Selecting among crystals that contain arsenic by volume per atom

Which of 9 crystals that contain arsenic has a volume per atom of 23.9 Å³, within 0.5 Å³? To answer this, the volume per atom is calculated with LDA in SIESTA for one candidate after another. The following table gives the mean atomic mass of every candidate. These values are known beforehand.

| candidate | structure | mean atomic mass (u) |
|---|---|---|
| AlIn4As3N2 | Cm | 73.90 |
| GaIn2As2N | Imm2 | 77.20 |
| HgAs2O6 | P-31m | 49.60 |
| GaIn2As2P | P3m1 | 80.03 |
| TaNbW2As8 | Cm | 103.41 |
| Ga2InAs3 | Imm2 | 79.84 |
| CaMg2AsN | P4/mmm | 35.52 |
| Al2GaIn5As2P6 | Cm | 64.59 |
| B3AsN2 | C2/m | 22.56 |

Since earlier results for crystals that contain arsenic mostly pair a higher mean atomic mass with a larger volume per atom, the mean atomic mass of each candidate serves as a guide to its volume per atom.

First, GaIn2As2N is calculated, giving 21.1 Å³. Since the value is too low, the next choice is Ga2InAs3, with a higher mean atomic mass of 79.84 u. The result is 24.2 Å³. This is the crystal the search was looking for.